Among 10 crystals that contain gallium, a crystal with a Debye temperature of 508 K ± 10 K is sought. Candidates are calculated one by one with r2SCAN in the unnamed plane-wave code. Values of the volume per atom from earlier calculations are given for each candidate in the table below.

```
candidate          structure  volume per atom (Å³)
Ga3AlN4                   Pm                 11.13
Ga6Sb2AsP3                C2                 23.31
ScAlGa2O6                 R3                  9.80
Ga5AsP4                  I-4                 20.72
GaIn3P4                 Amm2                 24.34
Ga3InSbP3                R3m                 23.59
AlGaO3      cubic perovskite                  9.51
GaFeCo2              Heusler                 11.40
TiGa2Ag                I-4m2                 16.25
GaRh5P                P4/mmm                 13.93
```

For crystals that contain gallium, earlier results indicate that the Debye temperature is mostly lower when the volume per atom is larger. This is used to select candidates.

Ga3InSbP3 is taken first. Result: 346 K. The result is too low. TiGa2Ag, with a smaller volume per atom of 16.25 Å³, follows and gives 320 K. The result for TiGa2Ag moved away from the target, against the rule of thumb. The volume per atom is therefore not all that counts. The search continues. Since the result falls short of the target, the search turns to AlGaO3, whose volume per atom is smaller, at 9.51 Å³. Its result is 610 K. A straight line through the previous two results gives a volume per atom of about 11.88 Å³ for the target. Next is GaFeCo2 (11.40 Å³), the nearest remaining, with 511 K. With a deviation from 508 K inside the tolerance, this crystal is the one sought.